Which of 11 crystals that contain sulfur has a density of 6.303 g/cm³, within 0.200 g/cm³? This is answered by calculating the density of one candidate at a time, with PBEsol in VASP. Each candidate's mean atomic mass was available from the start and is listed below.

```
candidate      structure  mean atomic mass (u)
Hg3Pb3TeSe2S3       P31m                 133.8
Li4C2S5O              P1                  19.0
Hg5PbSe3S3            Cm                 128.6
AgAsS               Pnma                  71.6
Ge3SnSe3S5            Cm                  61.2
Cs2PtS2             Immm                 105.0
Zn3Cd2SeS4            Cm                  62.8
KHS               Pmc2_1                  24.1
Cs6ZnSnS6             Cm                  83.9
Cs2Pd3S4            Fmmm                  79.3
CdGeS2                Pm                  62.3
```

Earlier results for crystals that contain sulfur show that those with a higher mean atomic mass mostly have a higher density. This guides the choice of candidates.

The search begins with Cs2Pd3S4, which gives 5.075 g/cm³.

The last result is too low, so a crystal with a higher mean atomic mass is next: Cs6ZnSnS6, whose mean atomic mass is 83.9 u. It gives 3.929 g/cm³.

Contrary to the rule of thumb, Cs6ZnSnS6 moved the result away from the target. The mean atomic mass alone does not decide the outcome, and the search goes on. To bring the result up, the search picks a crystal with a higher mean atomic mass: Hg5PbSe3S3 (128.6 u). It gives 7.572 g/cm³.

By a linear estimate from the last two results, the target corresponds to a mean atomic mass near 113.0 u. The closest remaining candidate is Cs2PtS2 (105.0 u), which yields 6.236 g/cm³.

This crystal meets the target of 6.303 g/cm³, which ends the search.